## Looking for a target band gap among crystals that contain silicon

Take 9 crystals that contain silicon. We're looking for a band gap of 1.55 eV, to within 0.10 eV. We compute one candidate at a time, with PBE0 in VASP. Here is what earlier calculations give for the volume per atom of each candidate.

| candidate | structure | volume per atom (Å³) |
|---|---|---|
| CdCuAgSiSe4 | I-4 | 24.17 |
| Al2InSi3C3N3 | P31m | 10.98 |
| AlIn2Si3C3N3 | P31m | 11.72 |
| CdAgAuSiSe4 | I-4 | 25.55 |
| AlSiCN | P3m1 | 10.32 |
| Si3N4 | P6_3/m | 10.34 |
| LiCdAgSiSe4 | I-4 | 24.82 |
| InSiCN | P3m1 | 12.50 |
| SrGaSiH | P3m1 | 18.73 |

Earlier results on crystals that contain silicon tell us something. Volumes per atom and band gaps mostly move in opposite directions there. A larger volume per atom points to a smaller band gap. That guides the search.

The first run is Si3N4, and it gives 6.56 eV. Above target. Next is CdAgAuSiSe4, whose volume per atom is larger, at 25.55 Å³. We get 1.60 eV. So this is the crystal we were looking for.